**Finding the strain along [001] under uniaxial stress that gives TiNbO4 (P4/mmm) a target mean nearest-neighbour distance**

The aim of this search is to find the strain along [001] under uniaxial stress at which the mean nearest-neighbour distance of TiNbO4 (P4/mmm) reaches 2.116 Å, within 0.001 Å. Each run is a PBEsol calculation in VASP. Runs are available only at the following settings: -0.8, 0, +0.8 and +1.6 %.

Starting at 0 %, the calculation returns 2.108 Å. Because stretching a crystal usually moves its atoms apart, and the value so far is too low, the workflow moves to +1.6 %. This run gives 2.116 Å. This value matches 2.116 Å within the tolerance, which ends the search.